The search looks among 16 crystals that contain carbon for one with a density of 13.033 g/cm³, within 0.400 g/cm³. Candidates are calculated one by one with r2SCAN in the unnamed code.

Below, each candidate is listed with its known mean atomic mass.

```
candidate            mean atomic mass (u)
W4C3 (Cmmm)                           110
Hf3TaSiC (Aem2)                       126
Ti2AsC (R-3m)                          46
Zr4Al2CN (P-3m1)                       56
TiNb2WC4 (P3m1)                        58
Sn2C (antifluorite)                    83
HfTiC2 (P4/nmm)                        63
TaNbCN (I-4m2)                         75
Zr2VCN2 (P3m1)                         46
GeSn3C2 (I-4m2)                        75
Ti2Si3Sn2C3 (R3m)                      45
Cd2AgCCl (Imma)                        76
Ca3MgC8 (Immm)                         20
ZrTa5C6 (P-3m1)                        89
Ta3WC4 (Pm-3m)                         97
Ta6CN2 (P312)                         125
```

Earlier results for crystals that contain carbon show that those with a higher mean atomic mass mostly have a higher density. This trend guided the choice of candidates.

First, Ta6CN2 is calculated: 15.482 g/cm³. With the value too high, the next candidate is W4C3, with a lower mean atomic mass (110 u). It yields 16.290 g/cm³. The result for W4C3 moved away from the target, against the rule of thumb. So the mean atomic mass is not all that counts, and the search goes on. Since the value is above the target, ZrTa5C6 is chosen for its lower mean atomic mass of 89 u. Its result is 12.978 g/cm³. This is the crystal that was looked for, and the search ends.